Finding a target maximum zone-centre phonon frequency without LO shift among crystals that contain potassium

Goal: among 14 crystals that contain potassium, one with a maximum zone-centre phonon frequency without LO shift of 334.80 cm⁻¹, within 30.00 cm⁻¹. I run r2SCAN in the unnamed code on the candidates one after the other. I collected the bulk modulus of the candidates from earlier calculations:

| candidate | bulk modulus (GPa) |
|---|---|
| K4BrCl3 (R-3m) | 18 |
| K3NaSe2O8 (P-3m1) | 34 |
| KCl (rock salt) | 19 |
| KLaTi2O6 (Fm-3m) | 197 |
| K2Na3Cl5 (I4/mmm) | 22 |
| K3Ta2NbO9 (P4/mmm) | 205 |
| KTiS2 (P-3m1) | 61 |
| KAg2Cl3 (Immm) | 34 |
| K2ZnCdBi2 (P-6m2) | 21 |
| K2TaVO6 (Fm-3m) | 201 |
| KNa2AgO2 (I4mm) | 43 |
| KLaSn2O6 (Pmm2) | 168 |
| K4CdP2 (R-3m) | 18 |
| KInSe2 (R-3m) | 41 |

For crystals that contain potassium, earlier results suggest that when the bulk modulus is higher, the maximum zone-centre phonon frequency without LO shift is mostly higher as well. That guides my next pick.

Candidate 1 is KTiS2. Result: 387.88 cm⁻¹. The result is above the target, so I picked KNa2AgO2, with a lower bulk modulus of 43 GPa. Result: 534.99 cm⁻¹. KNa2AgO2 went the wrong way, contrary to the rule of thumb. Clearly the bulk modulus is not the only factor. To bring the value down I chose K4CdP2, whose bulk modulus of 18 GPa is lower. Its result is 344.69 cm⁻¹. Good enough: this crystal meets the target, and it took three runs.